At which pressure does the mean nearest-neighbour distance of Cu2O (Pn-3m) reach 1.835 Å, to within 0.002 Å? Calculations with rigid-ion Morse in LAMMPS are used to find out. Runs are possible at 0, 3, 6 and 9 GPa and at no other settings.

The search starts at 6 GPa. The result there is 1.821 Å. So far the result is too low. Given that pressure usually brings the atoms closer together, the setting on the side indicated is 0 GPa, and it yields 1.849 Å. A linear estimate from the last two runs puts the target at roughly 3.0 GPa. We therefore run at 3 GPa, the closest available setting, and obtain 1.834 Å. This is within the tolerance of the target, and the search is complete.